## The surface energy across films that contain tantalum and the search for a chosen value

The aim is to identify, among 9 films that contain tantalum, one with a surface energy of 0.84 J/m² within 0.07 J/m², and to this end the candidates are calculated one at a time with MACE-MPA-0 in MACE. The table below gives the mean nearest-neighbour distance of the candidates, taken from earlier calculations.

| candidate | crystal structure | film | mean nearest-neighbour distance (Å) |
|---|---|---|---|
| Ta2Be(101) | I4/mcm | 5.6 Å | 2.4524 |
| TaCr3CN3(11-20) | P3m1 | 6.9 Å | 1.9482 |
| TaAgO3(11-20) | R-3c | 5.5 Å | 1.9661 |
| TaNb5N6(10-10) | P-62m | 8.9 Å | 2.1501 |
| TiTaAl3Co(010) | Amm2 | 5.5 Å | 2.5932 |
| YTaSi2(010) | Pmc2_1 | 15.9 Å | 2.5818 |
| TiTaO4(110) | I4_1md | 4.7 Å | 1.8830 |
| TaCu(11-20) | R-3m | 9.8 Å | 2.6547 |
| Ta2O5(001) | C2/m | 13.8 Å | 1.9048 |

Previous results for films that contain tantalum suggest a common trend: where the mean nearest-neighbour distance is larger, the surface energy is mostly higher as well, and the search draws on this. The search begins with TaCu(11-20), whose surface energy comes out as 1.83 J/m². The result is too high, so a candidate with a smaller mean nearest-neighbour distance is needed, and TaNb5N6(10-10), at 2.1501 Å, gives 2.43 J/m². With TaNb5N6(10-10), the result moves away from the target rather than towards it, indicating that the mean nearest-neighbour distance is not the whole story. The search continues with the remaining candidates. Because the value exceeds the target, TiTaO4(110) is tried next, since its mean nearest-neighbour distance of 1.8830 Å is smaller. It returns 0.80 J/m². This crystal thus meets the target of 0.84 J/m², which concludes the search.